The question was which of these 11 crystals that contain magnesium has a volume per atom of 36.287 Å³, give or take 0.600 Å³. I ran the candidates one by one with MACE-MPA-0 in MACE.

Here are the candidates with their known mean atomic masses:

```
candidate,mean atomic mass (u)
Mg2Hg (Pnma),83.1
MgCu4P2 (P4_2/mnm),48.6
MgCdHgTe3 (Imm2),120.0
Mg3CdSn2O8 (Imm2),39.3
MgHgH3F (Amm2),41.2
MgHfAl2O6 (I-42m),35.3
Mg4As2Te (P4/mmm),53.5
MgRu2 (cubic Laves),75.5
Sr4MgTi3O10 (Cm),37.7
Sr2MgTeO6 (Fm-3m),42.3
Mg5CdO6 (Cmmm),27.5
```

For crystals that contain magnesium, earlier results show a clear trend. A higher mean atomic mass usually means a larger volume per atom. So I picked candidates with that in mind.

1. First up was MgCu4P2. The result was 13.824 Å³.
2. Too low. Next was MgCdHgTe3, with a higher mean atomic mass of 120.0 u. The result was 36.256 Å³.

This one fits, so I stopped here.